Among 16 crystals of space group P6_3mc, the aim is to find one whose maximum zone-centre phonon frequency without LO shift is 764 cm⁻¹, within 30 cm⁻¹. Each candidate is calculated in turn with PBEsol using VASP 6.6.1. The mean atomic mass of each candidate is already known and is listed below:

| candidate | mean atomic mass (u) |
|---|---|
| YAlCO | 36 |
| Hg2SeS | 128 |
| ZnHgS2 | 83 |
| Si2GeC3 | 27 |
| Ge3C | 57 |
| MgZnCdTe3 | 97 |
| Hg2TeS | 140 |
| ZnTe | 96 |
| TaAlC2 | 58 |
| LiCdSb | 80 |
| MoSiC2 | 37 |
| AlGa2N3 | 35 |
| ZnS | 49 |
| TiSiO4 | 23 |
| LiBeSb | 46 |
| Zn3SeS2 | 57 |

In earlier results for crystals of space group P6_3mc, mean atomic mass and maximum zone-centre phonon frequency without LO shift have mostly moved in opposite directions, a higher mean atomic mass going with a lower maximum zone-centre phonon frequency without LO shift. This helps decide which candidate to try. The first candidate is Zn3SeS2, with a maximum zone-centre phonon frequency without LO shift of 336 cm⁻¹. Too low, so TiSiO4 is tried next, with a lower mean atomic mass of 23 u. Its result is 1129 cm⁻¹. A linear estimate places the target at a mean atomic mass of about 39 u. The nearest candidate still available is MoSiC2, with 37 u, and its result is 776 cm⁻¹. That matches the target of 764 cm⁻¹, and the search stops with this crystal.